The question is which of 12 films with (11-20) faces reaches an ionisation energy of 6.72 eV within 0.04 eV. Calculations with LDA in SIESTA address one candidate at a time. Geometry relaxation was done separately, with r2SCAN. Earlier calculations give the following values of band gap for the candidates.

```
candidate	crystal structure	film	band gap (eV)
AlGa2SbAs2(11-20)	P3m1	6.2 Å	0.25
ZnCdTe2(11-20)	P3m1	6.6 Å	2.03
In2AsP(11-20)	R3m	6.3 Å	0.56
Al3GaInP5(11-20)	R3m	3.9 Å	2.12
Ga2InB2Sb5(11-20)	R3m	4.1 Å	1.13
Pb2TeS(11-20)	R-3m	8.9 Å	1.08
YH2Cl(11-20)	P6/mmm	11.4 Å	0.90
Al2O3(11-20)	R3m	4.5 Å	2.84
CdHg2Te3(11-20)	P3m1	6.9 Å	1.15
MgHgTe2(11-20)	R3m	9.2 Å	1.48
GeSnSeS(11-20)	R3m	8.0 Å	0.88
Na2PdC2(11-20)	P-3m1	4.5 Å	1.41
```

The choice relies on earlier results for films with (11-20) faces: where the band gap is larger, the ionisation energy is mostly higher.

1. Candidate 1, Na2PdC2(11-20): ionisation energy 3.25 eV.
2. That is too low. Next comes a crystal with a larger band gap: Al2O3(11-20), at 2.84 eV. It gives 6.73 eV.

This is the crystal that was sought. The search ends.